For Ta2O5 (Pmmn), we vary the biaxial strain in the (100) plane until the volume per atom matches 13.726 Å³ within 0.030 Å³. All runs use PBEsol in the unnamed plane-wave code. The available settings are limited to -1.6, -0.8, 0, +0.8 and +1.6 %.

At 0 %, the first calculation yields 13.781 Å³.

The current value is too high. Since stretching a crystal usually gives it more volume, the next run uses -0.8 % and gives 13.646 Å³. No setting meets the tolerance. The target of 13.726 Å³ lies between the results for -0.8 % and 0 %, which are neighbouring settings, but neither result falls within the tolerance. The closer of the two is 0 %, with 13.781 Å³. A linear interpolation between the two results reaches the target at about -0.33 %.